### Setting the pressure to reach a chosen lattice parameter b in Cu4AgAs3S4 (Pm)

The task is to set the pressure so that the lattice parameter b of Cu4AgAs3S4 (Pm) is 3.88 Å, give or take 0.01 Å. We use PBE calculations in GPAW. Only the following settings are possible for the runs: 0, 2, 4 and 8 GPa.

We start at 2 GPa. The result is 3.85 Å. The result was too low, so the setting had to change. From physics, pressure usually shortens the lattice parameters. This points to 0 GPa, which gave 3.88 Å. This is within the tolerance of the target, so the search ends.